For NbMnAlCo (F-43m), we ask which biaxial strain in the (001) plane gives a minimum direct gap of 0.302 eV, with a tolerance of 0.007 eV, and answer it with r2SCAN runs in the unnamed plane-wave code. Runs can be performed at -1.5, -1, -0.5 and 0 %, but not at any intermediate setting.

At 0 %, the first result is 0.444 eV. The first run used an end setting of the range and gave a value that is too high, so only settings on one side remain. We therefore continue with -0.5 %, which gives 0.401 eV. A linear estimate from the last two results points to about -1.65 %, so we run at -1.5 % and obtain 0.300 eV. This lies within the tolerance, which completes the search.